The question is at which strain along [100] under uniaxial stress the volume per atom of Ni3Ag3Au2Sn4 (P2/m) reaches 18.313 Å³, within 0.005 Å³. Calculations with CHGNet 0.3.0 in the chgnet package answer it. No runs can be made at settings other than -0.5, 0, +0.5 and +1 %.

At +0.5 %, the first run gives 18.383 Å³.

Status: the value is too high. Known relation: stretching a crystal usually gives it more volume. Next setting: -0.5 %. Result: 18.310 Å³. The tolerance is met. The search concludes with two runs in total.